For NaYSe2 (R-3m), we are looking for the biaxial strain in the (0001) plane that gives a volume per atom of 24.76 Å³ within 0.04 Å³. Each run is a PBEsol calculation in ABINIT. We can carry out the calculations at -2.4, -1.6, -0.8 and 0 %, and at no other settings.

Starting from 0 %, we get 25.00 Å³. So far the result is too high. Since stretching a crystal usually gives it more volume, we moved to -1.6 % next, and that gave 24.52 Å³.

The linear estimate from the two most recent runs is about -0.80 %, so we went to the nearest available setting, -0.8 %. That gives 24.76 Å³. That result falls inside the tolerance, which completes the search.